This search asks which pressure gives Ti2SiGe (Pmmm) a lattice parameter c of 4.18 Å, to within 0.01 Å. Each step is a PBE calculation in GPAW 26.7.0. We can compute the crystal only at 0, 5, 10 and 15 GPa.

At 0 GPa, the calculation returns 4.44 Å.

So far the result is too high, and physics points the way: pressure usually shortens the lattice parameters. The search therefore tries 5 GPa and obtains 4.34 Å.

A straight line through the last two runs reaches the target at about 13.0 GPa. The nearest available setting is 15 GPa, and it gives 4.18 Å.

That is within the tolerance, so the search stops here.

Every run mentioned so far appears in the table below, listed in the order it took place.

<table>
<tr><th>pressure (GPa)</th><th>c (Å)</th></tr>
<tr><td>0</td><td>4.44</td></tr>
<tr><td>5</td><td>4.34</td></tr>
<tr><td>15</td><td>4.18</td></tr>
</table>